Biaxial strain in the (0001) plane as a control on the density of states near the Fermi level of RuMo (WC type)

I now ask what biaxial strain in the (0001) plane brings the density of states near the Fermi level of RuMo (WC type) to 0.997 states/eV per atom, allowing a tolerance of 0.010 states/eV per atom. To find out, I carried out a series of PBE calculations in CP2K 2026.2. The available data are limited to the settings -1.2, 0, +1.2 and +2.4 %.

At -1.2 %, the starting point, the result is 0.855 states/eV per atom.

I began at one end of the range of settings, and the result there was too low. All remaining candidates lie on the opposite side, so the second run uses 0 %. It gives 0.915 states/eV per atom.

Drawing a straight line through the two most recent points, I expect the target at about +1.6 %. The nearest setting I can use is +1.2 %, giving 0.998 states/eV per atom.

This lies within the tolerance of the target, so I end the search here, after three runs.

For reference, I collect every run from this section in the following table, in the order in which they were carried out.

```
strain (%)  DOS within 0.2 eV of the Fermi level (states/eV per atom)
-1.2                                                            0.855
0                                                               0.915
1.2                                                             0.998
```